This search goes through 12 crystals of space group Pmm2 that contain oxygen to find one with a formation energy of -2.65 eV/atom within 0.06 eV/atom. Candidates are calculated one by one using WC in SIESTA.

Each candidate comes with a known mean atomic mass, listed below.

```json
[
  {"candidate": "ZrHf2Pb3O9", "mean atomic mass (u)": 80.92},
  {"candidate": "CaZnSO", "mean atomic mass (u)": 38.38},
  {"candidate": "SrZr2SnO6", "mean atomic mass (u)": 48.48},
  {"candidate": "Sr2LaTaO6", "mean atomic mass (u)": 59.11},
  {"candidate": "ZrSnPb2O6", "mean atomic mass (u)": 72.03},
  {"candidate": "Ca2Zn2SO3", "mean atomic mass (u)": 36.37},
  {"candidate": "ReMoO6", "mean atomic mass (u)": 47.27},
  {"candidate": "Ca2Zn2S3O", "mean atomic mass (u)": 40.39},
  {"candidate": "ZrTi2Pb3O9", "mean atomic mass (u)": 63.50},
  {"candidate": "TiWO5", "mean atomic mass (u)": 44.53},
  {"candidate": "Sr2ScTaO6", "mean atomic mass (u)": 49.71},
  {"candidate": "W3MoO12", "mean atomic mass (u)": 52.47}
]
```

The choice is guided by what earlier results show for crystals of space group Pmm2 that contain oxygen: where the mean atomic mass is higher, the formation energy is mostly lower.

The search begins with TiWO5. Its formation energy is -2.51 eV/atom. We are above the target. The next crystal, ReMoO6, has a higher mean atomic mass (47.27 u) and gives -1.85 eV/atom. The result for ReMoO6 breaks the rule of thumb, a reminder that the mean atomic mass is not the only factor. The search continues. To bring the result down, we choose ZrTi2Pb3O9, whose mean atomic mass of 63.50 u is higher. Its result is -2.53 eV/atom. The value is above the target, so we go to a higher mean atomic mass. ZrSnPb2O6, with 72.03 u, gives -2.03 eV/atom. The result for ZrSnPb2O6 breaks the rule of thumb, a reminder that the mean atomic mass is not the only factor. The search continues. Since the result is too high, the next candidate should have a higher mean atomic mass. We take ZrHf2Pb3O9 (80.92 u) and get -2.67 eV/atom. This is the one we were looking for, found after five runs.